This section determines the strain along [11-20] under uniaxial stress for which CdSe (wurtzite) has a volume per atom of 27.52 Å³, with a tolerance of 0.02 Å³. The calculations were done with VASP at the LDA level. Calculations are available only at the following settings: -1.5, 0, +1.5 and +3 %.

The search starts at -1.5 %, with a result of 27.22 Å³. The current result is too low. Since stretching a crystal usually gives it more volume, the next run uses 0 %, on the side this indicates. It gives 27.34 Å³. The target has not yet been reached in this direction, and +3 % is tried next. The result is 27.53 Å³. The result is within the tolerance, so no further runs are needed. Total: three runs.